# Finding the thickness of a film with (001) faces at which TiSi2 (Cmcm) reaches a target surface energy

Target: a surface energy of 1.93 J/m² for TiSi2 (Cmcm), with a tolerance of 0.01 J/m². We vary the thickness of a film with (001) faces and calculate each case with LDA in GPAW 26.7.0. The available runs are at 5.3, 7.1, 8.8 and 10.6 Å only.

We start at 7.1 Å and get 1.96 J/m². This is above the target, and one run is not enough to know which way to move. At 10.6 Å the result is 1.91 J/m².

Since 7.1 Å and 10.6 Å bracket the target, the next run is at 8.8 Å, between them: 1.93 J/m². The search ends at 8.8 Å with 1.93 J/m², after three runs.